It was to be found which of 13 crystals that contain boron reaches an estimated Vickers hardness of 40.45 GPa, within 1.00 GPa. For this, the candidates were calculated one at a time with r2SCAN, using the unnamed plane-wave code.

Listed below is the mean nearest-neighbour distance of each candidate, taken from earlier calculations.

| candidate | structure | mean nearest-neighbour distance (Å) |
|---|---|---|
| InBSbP | R3m | 2.20 |
| AlB2SbAsP | Cm | 2.15 |
| B6AsN5 | Cm | 1.61 |
| Al2B4Sb2As3P | Cm | 2.18 |
| B4SbAsP2 | Cm | 2.01 |
| In3BAs2P2 | R3m | 2.37 |
| AlIn2BP4 | Cm | 2.23 |
| AlB2Sb3 | C222_1 | 2.36 |
| B6PN5 | Cm | 1.60 |
| AlGaBAs3 | P3m1 | 2.27 |
| GaBP2 | P3m1 | 2.08 |
| Al2B4Sb2AsP3 | Cm | 2.13 |
| Al2GaInB2Sb6 | C2 | 2.53 |

Earlier results for crystals that contain boron show that those with a larger mean nearest-neighbour distance mostly have a lower estimated Vickers hardness, and this was used to guide the choice of candidates.

The search was started with AlB2Sb3, which gave 8.86 GPa. Too low a result was obtained, and the next candidate, B6AsN5, was picked for its smaller mean nearest-neighbour distance of 1.61 Å. Its result is 40.23 GPa. A value of 40.23 GPa was obtained for B6AsN5, which meets the target of 40.45 GPa. Two runs were needed in all.